A search among silicon-doped crystals for a chosen substitution energy

The question was which of 13 silicon-doped crystals has a substitution energy of 5.6 eV, within 0.2 eV. The substitution energy had to be calculated with PBEsol in the unnamed plane-wave code for one candidate at a time. For each candidate, the change in volume per atom has been calculated previously and is given in the following table.

| candidate | crystal structure | defect | change in volume (%) |
|---|---|---|---|
| ZnAg2GeTe4 | I-4 | Si-doped, cell of 32 atoms | -0.596 |
| AlGa4InAs2P4 | Cm | Si-doped, cell of 36 atoms | 0.491 |
| Ga5As3P2 | R3m | Si-doped, cell of 40 atoms | -0.224 |
| Sc2AlInO6 | R3 | Si-doped, cell of 40 atoms | 0.576 |
| TiAl | P4/mmm | Si-doped, cell of 32 atoms | -0.837 |
| In8As5N3 | I-4m2 | Si-doped, cell of 32 atoms | -0.264 |
| Al2InAsP2 | P3m1 | Si-doped, cell of 54 atoms | -0.041 |
| RbCd4As3 | R-3m | Si-doped, cell of 32 atoms | -0.901 |
| RbKAl2F8 | Cmmm | Si-doped, cell of 24 atoms | 3.829 |
| ZnS | P6_3mc | Si-doped, cell of 48 atoms | 0.532 |
| Al2CuO4 | spinel | Si-doped, cell of 28 atoms | -0.615 |
| Ge3N4 | P31c | Si-doped, cell of 28 atoms | -1.356 |
| Cu2ZnSnSe4 | I-42m | Si-doped, cell of 32 atoms | -0.486 |

Earlier results for silicon-doped crystals show that those with a larger change in volume per atom mostly have a higher substitution energy. I used this to guide the choice of candidates.

The first candidate was Si-doped Sc2AlInO6, for which the substitution energy came out as 2.7 eV. As the value was too low, I moved to Si-doped RbKAl2F8, whose change in volume per atom of 3.829 % is larger. It gave 5.5 eV. That result identifies the crystal I was looking for, and no further candidates were examined.